# Which of the crystals that contain nitrogen has the static permittivity I want?

Which of 13 crystals that contain nitrogen has a static permittivity of 13.31, within 1.00? I calculated the static permittivity with r2SCAN+D3(BJ)-ATM in the unnamed code, one candidate at a time.

Before choosing, it helps to look at the band gap of the candidates, which earlier calculations have already supplied. The table below gathers them.

```
candidate  structure  band gap (eV)
Si3N4           P31c            5.4
Sc3InN4         Pmm2            1.8
Sc4AlN5         C2/m            0.6
Al2GaInN4        I-4            2.6
TiZnN2          P3m1            1.3
Ca2H3NO6       P-62m            3.4
Hf3Ge3N8        Imm2            1.3
Zr2N2O        I4/mmm            2.0
CaAlNO        Pmc2_1            2.3
Ag2AsPN4         I-4            1.7
AlN         wurtzite            4.9
Al3InN4         P3m1            1.9
BN          wurtzite            5.7
```

In earlier results for crystals that contain nitrogen, a larger band gap is mostly paired with a lower static permittivity. I used that pattern to decide which candidate to try. I started with Al2GaInN4, which gives 9.47. Since the value is too low, I chose CaAlNO, with a band gap of 2.3 eV, which is smaller. The result is 8.89. Against the rule of thumb, the result for CaAlNO drifted away from the target. The band gap alone does not decide, and I went on. Since the value is too low, I chose Zr2N2O, with a band gap of 2.0 eV, which is smaller. The result is 13.94. This is the crystal I was looking for, and the search ends after three runs.